The aim was to identify, among 10 crystals of space group F-43m, a crystal whose minimum direct gap equals 1.71 eV to within 0.10 eV. Calculations at the rSCAN level were run with GPAW for one candidate at a time. The geometries used were obtained from a preceding relaxation with PBEsol.

Known values of the mean atomic mass for the candidates are listed as follows.

| candidate | mean atomic mass (u) |
|---|---|
| CsRbSnI6 | 122.1 |
| HfSi5N8 | 30.8 |
| MgZnAl4O8 | 23.3 |
| Si5CN8 | 18.9 |
| RbKPtI6 | 120.1 |
| ZnGa4CdO8 | 41.8 |
| CsKPtF6 | 53.5 |
| TiSi5N8 | 21.5 |
| ZnIn4CdO8 | 54.6 |
| Si5PbN8 | 32.8 |

In earlier results for crystals of space group F-43m, candidates with a higher mean atomic mass mostly showed a smaller minimum direct gap. The search is directed accordingly.

The search was started with ZnGa4CdO8. Its minimum direct gap was found to be 2.59 eV. A result above the target was obtained, so ZnIn4CdO8 was selected, having a higher mean atomic mass of 54.6 u. The calculation gave 1.72 eV. This crystal is therefore the one that was sought, and the search is ended.